For BN (P6_3/mmc), we search for the shear strain between [0001] and [1-100] that gives a minimum direct gap of 4.55 eV within 0.01 eV. The calculations use rev-vdW-DF2 in CP2K 2026.2. The available settings are 0, +1.5, +3 and +4.5 %, and no others.

Our first run uses +3 % and returns 4.48 eV. The value is too low. With only one run we cannot tell the direction, so we try +1.5 % as well and obtain 4.55 eV. This lies within the tolerance of the target, so the search ends.